### Finding the biaxial strain in the (100) plane that gives TaSe5 (Cmcm) a set volume per atom

The volume per atom of TaSe5 (Cmcm) depends on the biaxial strain in the (100) plane. We look for the setting that gives 24.53 Å³, within 0.04 Å³. Each run uses r2SCAN+D3(BJ) in the unnamed plane-wave code. We can run the calculation only at -1, -0.5, 0, +0.5 and +1 %.

We begin with 0 %. This gives 24.71 Å³. Our current result is too high. Because stretching a crystal usually gives it more volume, we choose −1 % next. That run gives 24.32 Å³.

Fit a straight line to the last two points. It predicts the target at about −0.46 %. At −0.5 %, the nearest setting, we obtain 24.52 Å³. This meets the target of 24.53 Å³. The search ends.

For reference, the table collects all runs in order.

| strain (%) | volume per atom (Å³) |
|---|---|
| 0 | 24.71 |
| −1 | 24.32 |
| −0.5 | 24.52 |